Tuning the volume per atom of NbReTe2S2 (Pmn2_1) by biaxial strain in the (001) plane

The aim was to find the biaxial strain in the (001) plane at which NbReTe2S2 (Pmn2_1) attained a volume per atom of 22.231 Å³ within 0.040 Å³. Calculations were performed with r2SCAN+D3(BJ) in VASP 6.6.1. Only the settings -1.2, 0, +1.2 and +2.4 % were available for the calculations.

The starting point was -1.2 %, with a result of 21.932 Å³.

The next step followed from the fact that stretching a crystal usually gives it more volume. Given that the value so far was too low, +1.2 % was evaluated and produced 22.521 Å³.

A linear estimate from the last two runs placed the target near 0.0 %. The run at 0 %, the closest available setting, yielded 22.245 Å³.

The result was accordingly accepted as matching the target of 22.231 Å³, and the search was stopped.